Search of crystals that contain nitrogen for a target minimum direct gap

The search covers 11 crystals that contain nitrogen. Target: a minimum direct gap of 2.0 eV, tolerance 0.2 eV. Each candidate is calculated separately with PBEsol in the unnamed plane-wave code.

Mean nearest-neighbour distance for each candidate, from earlier calculations:

| candidate | mean nearest-neighbour distance (Å) |
|---|---|
| BN (wurtzite) | 1.559 |
| Sc3InN4 (P4/mmm) | 2.221 |
| YSc3InN5 (Imm2) | 2.252 |
| Y3Sc2InN6 (C2/m) | 2.285 |
| ScInC3N6 (R3c) | 1.403 |
| Si3Ge2PbN8 (Pm) | 1.794 |
| Sc2Al2Ga2InN7 (Imm2) | 2.111 |
| GaN (wurtzite) | 1.946 |
| Sc2GaN3 (P4/mmm) | 2.169 |
| NaPN2 (I-42d) | 1.833 |
| Si3GeSn2N8 (Pm) | 1.790 |

Guide for crystals that contain nitrogen: a larger mean nearest-neighbour distance mostly means a smaller minimum direct gap, according to earlier results.

The first candidate is ScInC3N6, with a minimum direct gap of 2.7 eV.

The result is above the target, so the next candidate has a larger mean nearest-neighbour distance: BN, at 1.559 Å. It gives 8.2 eV.

The rule of thumb fails for BN, whose result moved away from the target. The mean nearest-neighbour distance is not the sole influence. Further candidates follow. Since the value exceeds the target, Y3Sc2InN6 is chosen next for its larger mean nearest-neighbour distance of 2.285 Å. Result: 0.6 eV.

By a linear estimate from the last two results, the target lies at a mean nearest-neighbour distance near 2.151 Å. Sc2GaN3, at 2.169 Å, is the closest remaining candidate and gives 0.2 eV.

Contrary to expectation, the result for Sc2GaN3 moved away from the target. This shows that the mean nearest-neighbour distance does not account for everything. The search continues from here. To raise the value, a crystal with a smaller mean nearest-neighbour distance is taken: GaN, at 1.946 Å. Its result is 1.9 eV.

This crystal satisfies the requirement, so no further candidates are checked. Total: five runs.